# Share of Te replaced by Se required for a target formation energy in FeTe2 (Pnnm)

The share of Te replaced by Se at which the formation energy of FeTe2 (Pnnm) reaches −0.19 eV/atom, within 0.01 eV/atom, is sought by calculations with LDA in CP2K 2026.2. No settings other than 0, 25, 50, 75 and 100 % can be used for runs.

A first run is made at 50 % and gives −0.26 eV/atom.

The value falls short of the target. Since the direction is not known from a single run, a second run is made at 100 %, giving −0.44 eV/atom.

From a straight line through the two most recent results, the target is expected near 31 %. At 25 %, the closest available setting, −0.19 eV/atom is obtained.

This lies within the tolerance of the target, and the search is stopped here.